For Ti4IrW3Si8 (Pm) we are looking for the pressure that gives a volume per atom of 13.824 Å³, with a tolerance of 0.040 Å³. The calculations use PBEsol in VASP. The list of possible settings is short: 0, 4, 8 and 12 GPa. Nothing outside that list can be run.

A first run at 0 GPa gives 14.120 Å³. The value so far is too high. We know that pressure lowers the volume per atom, so the next setting should be on the side this points to. That is 4 GPa, and it gives 13.839 Å³. This is close enough to 13.824 Å³, and we can stop after two runs.